# Adjustment of thickness of a film with (001) faces to set the density of states near the Fermi level of W2MoSi6 (Immm)

The density of states near the Fermi level of W2MoSi6 (Immm) was to be brought to 0.51 states/eV per atom, within 0.03 states/eV per atom, by choice of the thickness of a film with (001) faces. The runs used LDA in SIESTA 5.4.2. These calculations used structures relaxed previously with PBE. No runs were possible between or beyond the listed settings, which were 4.8, 9.7, 14.5 and 19.4 Å.

At 19.4 Å, the first run gave 0.35 states/eV per atom. After the first run at an extreme setting gave a value that was too low, the search was limited to settings on one side. The result for 9.7 Å was 0.51 states/eV per atom. With this the target was reached within the tolerance. The search took two runs in total.